# Target electron affinity for SnSe (Pnma): search over the number of layers

For SnSe (Pnma), the number of layers is to be found at which the electron affinity comes to 3.79 eV, with a tolerance of 0.01 eV. The runs are done with LDA in CP2K. The crystal structures had been relaxed with rev-vdW-DF2 before these calculations. No settings other than 1, 2, 3 and 4 layers are accessible for the runs.

The first run is made at 4 layers, and 4.06 eV is obtained. Too high a value was returned by the first run, made at an extreme setting. This left settings on a single side, of which 2 layers was taken next. It gave 3.94 eV. The search is continued in the same direction, to 1 layer. This gives 3.79 eV. The target of 3.79 eV is reached within the tolerance. No further settings were tried.

For reference, all runs are collected below in the order in which they were made.

| layers | electron affinity (eV) |
|---|---|
| 4 | 4.06 |
| 2 | 3.94 |
| 1 | 3.79 |